We look for a crystal with an electron affinity of 4.09 eV, allowing 0.10 eV, among 10 films that contain chlorine. One candidate at a time is calculated with PBE in VASP. The crystal structures were relaxed beforehand with PBEsol, a different method from the one used for the values here. Earlier calculations give the band gap for every candidate, as listed below.

| candidate | crystal structure | film | band gap (eV) |
|---|---|---|---|
| BaHCl(100) | – | 9 Å, Ba at the surface | 3.59 |
| ZnCl2(100) | Pna2_1 | 12.8 Å | 3.28 |
| LiCuBrCl(11-20) | P3m1 | 7.8 Å | 2.45 |
| Mg3H2Cl4(100) | I4/mmm | 14.6 Å | 4.03 |
| RbGeCl3(100) | P2_1/m | 21.9 Å | 3.72 |
| Na2HCl(11-20) | R-3m | 7.4 Å | 3.32 |
| Na3Ag2Cl5(001) | – | 14 Å, Ag at the surface | 1.75 |
| Mg3H2Cl2F2(100) | – | 7 Å, F at the surface | 4.71 |
| Mg3H2Br2Cl2(100) | – | 7 Å, Br at the surface | 4.23 |
| Cd2AsCl(11-20) | R3m | 8.8 Å | 0.90 |

Earlier data on films that contain chlorine show a tendency that helps here. Those with a larger band gap mostly have a smaller electron affinity, and the next candidate is chosen accordingly.

1. The first candidate is Mg3H2Cl4(100), with an electron affinity of 3.37 eV.
2. The value is too low. A smaller band gap should help, so ZnCl2(100) (3.28 eV) is next. Its result is 3.82 eV.
3. A linear estimate from the last two results places the target near a band gap of 2.83 eV. The closest remaining candidate is LiCuBrCl(11-20), at 2.45 eV. It gives 2.82 eV.
4. The result for LiCuBrCl(11-20) moved away from the target, against the rule of thumb, so the band gap is not all that counts. The search continues. Since the result lies below the target, we turn to a crystal with a smaller band gap. This is Cd2AsCl(11-20), at 0.90 eV, and it gives 4.27 eV.
5. Since the result lies above the target, we turn to a crystal with a larger band gap. This is Na3Ag2Cl5(001), at 1.75 eV, and it gives 4.03 eV.

This is close enough to 4.09 eV, so this crystal is the answer to the search.